### Searching crystals of space group P-4m2 that contain phosphorus for a wanted transverse speed of sound

The task is to find, among 10 crystals of space group P-4m2 that contain phosphorus, a crystal with a transverse speed of sound of 3.5 km/s give or take 0.1 km/s. We work through the candidates one by one, using PET-OMat-S in UPET.

For every candidate, the mean atomic mass is known in advance and listed below.

| candidate | mean atomic mass (u) |
|---|---|
| B2SbP | 43.6 |
| Al2Ga3InP6 | 47.0 |
| Ni2PBr | 57.1 |
| GaInP2 | 61.6 |
| InBP2 | 46.9 |
| In6Sb5P | 110.7 |
| Al3AsP2 | 36.3 |
| AlInP2 | 50.9 |
| Al2AsP | 40.0 |
| B2PN | 16.7 |

Among crystals of space group P-4m2 that contain phosphorus, a higher mean atomic mass usually goes with a lower transverse speed of sound, according to earlier results. This helps us decide which candidate to try next.

We begin with B2SbP, which gives 4.5 km/s. That is too high, so next we take a crystal with a higher mean atomic mass: Ni2PBr, whose mean atomic mass is 57.1 u. It gives 1.6 km/s. A straight line through the last two results puts the target at a mean atomic mass of about 48.3 u. Of the candidates left, Al2Ga3InP6 comes nearest (47.0 u), and it gives 3.5 km/s. So this crystal is the one we were searching for, and we can stop here.